The aim is to find the biaxial strain in the (0001) plane for which Pb2SeS (R-3m) has an in-plane stress of 0.77 GPa, with a tolerance of 0.09 GPa. Each run is a calculation with PET-OMat-S in UPET 0.3.1. Results can be looked up for the settings -1.5, -0.75, +0.75 and +1.5 %, but not for any intermediate setting.

A first calculation at +0.75 % yields 0.47 GPa. Given that the value is too low and that more stretching needs more tensile stress, the appropriate next setting is +1.5 %. It yields 0.94 GPa. The closest result is 0.94 GPa, obtained with +1.5 %. That setting and its neighbour form the pair +0.75 % and +1.5 %, whose results bracket 0.77 GPa without either falling within the tolerance. A straight line between them meets the target at approximately +1.23 %.